I am looking for the pressure at which the mean nearest-neighbour distance of Ti3NbSi2Ge2 (Pmmm) comes to 2.552 Å (within 0.003 Å), using r2SCAN in GPAW 26.7.0. I can only run calculations at the following settings: 0, 4, 8 and 16 GPa.

I started at 0 GPa, which gives 2.606 Å. The value so far was too high. Since pressure usually brings the atoms closer together, I moved to 8 GPa, on the side this points to, and obtained 2.576 Å. A straight line through the last two runs reaches the target at about 14.4 GPa. The nearest available setting is 16 GPa, which gives 2.554 Å. That is close enough to the target of 2.552 Å, and the search ends here.